At which thickness of a hydrogen-capped film with (110) faces does the electron affinity of SiGe (zinc blende) reach 3.327 eV, within 0.030 eV? This section answers the question with r2SCAN calculations in VASP. Calculations are available only at 3.9, 5.9, 7.8 and 9.8 Å.

The search starts at 7.8 Å, where the result is 3.221 eV. Since the result is too low and its dependence on the setting is not yet known, a second run follows at 5.9 Å. It yields 3.059 eV. The direction was wrong, so the setting is changed to 9.8 Å on the other side. There the value is 3.316 eV. This lies within the tolerance, and the search ends after three runs.